One candidate at a time, PW91 calculations in Quantum ESPRESSO 7.5 are used to find which of 8 crystals of space group I-4m2 reaches a minimum direct gap of 0.85 eV, to within 0.06 eV. Relaxation of the structures had been done with PBE in advance.

The mean atomic mass, already known, is listed for each candidate:

| candidate | mean atomic mass (u) |
|---|---|
| Mg5TeSe2S2 | 47.1 |
| Zn3TeS2 | 64.6 |
| Mg4CdSe5 | 60.4 |
| Cd5TeSe2S2 | 91.2 |
| Ga3As2P | 65.0 |
| CdPb4Se5 | 133.6 |
| Zn4CdSe5 | 76.9 |
| Zn5TeSe2S2 | 67.7 |

In earlier results for crystals of space group I-4m2, the minimum direct gap is mostly smaller where the mean atomic mass is higher. This was taken as a guide for the search among crystals of space group I-4m2. Zn3TeS2 is calculated first: 1.03 eV. The value exceeds the target. A higher mean atomic mass is chosen, that of Zn4CdSe5 (76.9 u), giving 0.87 eV. This crystal is the one sought, and the search ends here.